## Tuning the heat capacity at 300 K of LiZnP (half-Heusler) by pressure

The question is which pressure brings the heat capacity at 300 K of LiZnP (half-Heusler) to 20.7 J/(K·mol of atoms), within 0.1 J/(K·mol of atoms). It is answered by PBEsol calculations carried out with Quantum ESPRESSO. Runs are available at 0, 3, 6 and 12 GPa and at no intermediate or further settings.

The run at 3 GPa is the first and gives 21.6 J/(K·mol of atoms). The result is too high. A second run at 6 GPa is needed to see the direction of the change and gives 21.2 J/(K·mol of atoms).

From the last two runs, a linear estimate gives roughly 9.7 GPa. The next run is therefore at 12 GPa, the nearest possible setting, and gives 20.6 J/(K·mol of atoms). This is within the tolerance, so the search ends after three runs.